At which pressure does Pt2Si (I4/mmm) have a Young's modulus of 199.5 GPa? Tolerance 0.9 GPa. Runs use PBEsol in VASP 6.6.1. We can compute at 0, 2.5, 5 and 7.5 GPa and at no other settings.

At 0 GPa the value is 187.5 GPa. The first run used the setting at one end of the range. Its value was too low. Only settings on one side are left, so 2.5 GPa is next. It gives 193.8 GPa. From a straight line through the last two results: about 4.8 GPa. Nearest setting, 5 GPa, gives 199.8 GPa. That is within the tolerance. We stop here.